Using G0W0@PBE in VASP, we look for a crystal with a band gap of 1.1 eV, within 0.2 eV, among 13 crystals that contain oxygen. The candidates are calculated one by one. The crystal structures had been relaxed with PBEsol before these calculations. Before starting, here is the mean atomic mass of every candidate:

```
candidate          structure  mean atomic mass (u)
MgZnO2                  Cmmm                 30.42
ZnBeO2                Pmn2_1                 26.60
Al2O3                 Cmc2_1                 20.39
BaSrZrTiO6              Pmm2                 46.00
LiGaO2                P4/mmm                 27.17
CuBiC2O6                 R-3                 39.25
TiO2                  P3_221                 26.62
Li2TaNbO6               P4/m                 38.37
ZrHfTi2O8                 P1                 41.12
MgZnO2                 I-42d                 30.42
ZrHfTiGeO8                Pm                 43.18
Y2SiGeO7                  Cm                 35.50
ScBiO3      cubic perovskite                 60.39
```

Earlier results for crystals that contain oxygen show that those with a higher mean atomic mass mostly have a smaller band gap. We use this to guide the choice.

We start with TiO2. Its band gap is 5.6 eV. Since we are above the target, we move to a higher mean atomic mass and try ScBiO3, with a mean atomic mass of 60.39 u. This gives 1.0 eV. That meets the target of 1.1 eV within the tolerance, so this is the crystal we wanted.